This section describes a search: at which biaxial strain in the (010) plane does the density of AlGaCd3SnO8 (Cm) come to 6.125 g/cm³, within 0.010 g/cm³? The calculations were done with PBE, using VASP. The choice is limited to -2, -1, 0, +1 and +2 %. Runs at other settings are not possible.

A first run at -2 % yields 6.284 g/cm³. The result so far is too high, and stretching a crystal usually lowers its density. On that basis the search continues with 0 %, which returns 6.181 g/cm³.

The last two points, joined by a straight line, suggest about +1.1 %. We take the nearest available setting, +1 %, which gives 6.123 g/cm³. Since this is within the tolerance, we stop here.